This section follows a search for the pressure that brings the lattice parameter a of SrPd2As2 (I4/mmm) to 4.2657 Å, with a tolerance of 0.0060 Å, based on LDA runs in Quantum ESPRESSO. Runs are available at 0, 2, 4 and 8 GPa and at no other settings, which means the setting in question can only be one of these.

A first calculation at 0 GPa yields 4.3235 Å.

It is known that pressure usually shortens the lattice parameters. With the current value too high, this pointed the search toward 4 GPa, and the run there gave 4.2621 Å.

This lies within the tolerance, so the search ends here after two runs.

Between the runs, a value of exactly 4.2657 Å would correspond to about 3.77 GPa.